Among 12 crystals of space group P2_1/m, we look for a volume per atom of 18.0 Å³ within 0.7 Å³, computing each candidate with LDA in CP2K 2026.2. The following table gives the known mean atomic mass of each candidate:

```
candidate  mean atomic mass (u)
Mo2SeS3                    61.2
Y2O3                       45.2
Ag3SiP7                    51.7
Ni2SiGe                    54.5
Cd3SO6                     46.5
TiS3                       36.0
ZnSeCl                     59.9
InSbTe2Se                 114.2
SnBiSbTe4                 137.1
Al2AsP                     40.0
Al6Se7                     55.0
Ge2SnN4                    45.7
```

Earlier results indicate that, among crystals of space group P2_1/m, the volume per atom is mostly larger when the mean atomic mass is higher. We let this guide the search.

The search opens with InSbTe2Se. Its volume per atom is 28.8 Å³. To lower the result, we pick Mo2SeS3, whose mean atomic mass is lower at 61.2 u. The calculation gives 17.7 Å³. That is within the tolerance, so the search has found its crystal.